Finding a set electron affinity among films that contain sulfur

The question is which of 14 films that contain sulfur reaches an electron affinity of 4.6 eV, within 0.1 eV. Each candidate is calculated in turn, with LDA in GPAW. Earlier calculations give the band gap of each candidate. The table lists them.

```
candidate	crystal structure	film	band gap (eV)
Mg2SeS(11-20)	R3m	10.1 Å	2.82
Ag3AuS2(0001)	R32	5.5 Å	0.33
Ge5Te4S(010)	Cm	4.1 Å	0.47
NaLuS2(11-20)	R-3m	7.6 Å	2.39
CdHgSeS(11-20)	R3m	8.4 Å	0.99
Na2S(110)	antifluorite	6.8 Å	1.97
In2SiS(11-20)	R3m	4.3 Å	1.32
SrS(001)	rock salt	8.9 Å	2.31
SiS2(110)	I-42d	9.5 Å	2.24
In2S3(0001)	R-3c	11.6 Å	0.73
Bi3SbTe4S2(010)	Cm	4.2 Å	1.08
Pt3Se4S2(010)	Cm	3.7 Å	0.19
BaSnS2(010)	P2_1/c	5.9 Å	1.96
SnS2(110)	I-42d	7.6 Å	1.23
```

Guide for the search: in earlier results for films that contain sulfur, the electron affinity is mostly smaller where the band gap is larger.

1. The first candidate, BaSnS2(010), gives 2.2 eV.
2. This is too low. The next choice is Pt3Se4S2(010), whose band gap is smaller, at 0.19 eV. It gives 4.7 eV.

This crystal meets the target. The search is complete.